At which strain along [100] under uniaxial stress does the volume per atom of WPbO4 (P2_1/c) come to 15.89 Å³, within 0.01 Å³? To answer this, PBE calculations are run in VASP at several settings. Calculations are possible at -0.5, 0, +0.5 and +1 %. Settings in between these values are not covered.

The first run, at 0 %, gives 15.82 Å³.

A result that is too low can be corrected with a known relation, namely that stretching a crystal usually gives it more volume. Following it, the search continues at +0.5 %, which gives 15.85 Å³.

A linear estimate from the last two results places the target near +1.17 %. The next run is therefore at +1 %, the closest setting available, and it gives 15.89 Å³.

That is close enough to the target of 15.89 Å³, and the search stops after three runs.